For CdTe (rock salt), which biaxial strain in the (001) plane gives a Fermi velocity of 5.503 ×10⁵ m/s within 0.008 ×10⁵ m/s? Calculations with PBEsol in Quantum ESPRESSO 7.5 answer this. The calculations cover -0.5, 0, +0.5 and +1 %. No other settings are available.

We begin at 0 % and get 5.617 ×10⁵ m/s.

That is too high. One run does not show which way to go, so a second run is made at +1 %. It gives 5.505 ×10⁵ m/s. This falls within the tolerance, and the search is done.